Choosing the thickness of a film with (010) faces that gives CsCN (Amm2) a target minimum direct gap

This search seeks the thickness of a film with (010) faces for which the minimum direct gap of CsCN (Amm2) equals 6.257 eV within 0.010 eV. All runs are HSE06 calculations in Quantum ESPRESSO 7.5. Structure relaxation had been done separately with r2SCAN. Only the settings 8.6, 11.5, 14.4 and 17.2 Å are available for calculation.

The search starts at 11.5 Å, which gives 6.335 eV. The result is above the target. A second run at 17.2 Å is needed to find the direction. It gives 6.190 eV. The results at 11.5 Å and 17.2 Å bracket the target. A run at 14.4 Å, between them, gives 6.260 eV. This is within the tolerance. The search is complete.